Task: among 10 films that contain aluminium, find one with a minimum direct gap of 1.559 eV to within 0.080 eV. Candidates are calculated one after another with PBEsol in the unnamed plane-wave code.

Below is the mean nearest-neighbour distance per candidate, as found in earlier calculations.

```
candidate            crystal structure                    film  mean nearest-neighbour distance (Å)
Al3SbAsP(010)                       Cm                   4.1 Å                               2.3777
Zn7Al7P5S7N2(11-20)                  –  13 Å, N at the surface                               2.1849
Al2SbP(11-20)                     P3m1                   6.1 Å                               2.4160
GaAlP2(010)                     Pmc2_1                  20.0 Å                               2.3407
AlGa4P5(11-20)                     R3m                   7.7 Å                               2.3317
AlGa4Bi5(100)                     Imm2                   9.0 Å                               2.7337
AlIn2P3(11-20)                    P3m1                   6.1 Å                               2.4328
AlInSbAs(11-20)                   P3m1                   8.6 Å                               2.5375
AlBiO3(11-20)                      R-3                   5.0 Å                               1.9006
AlN(110)                   zinc blende                   6.2 Å                               1.8239
```

The choice is guided by earlier results for films that contain aluminium, where a larger mean nearest-neighbour distance mostly came with a smaller minimum direct gap.

AlBiO3(11-20) goes first and gives 2.787 eV. The last result is above the target, so the search moves to a larger mean nearest-neighbour distance. AlGa4P5(11-20), with 2.3317 Å, gives 1.531 eV. This one fits 1.559 eV within the tolerance, so the search ends here after two runs.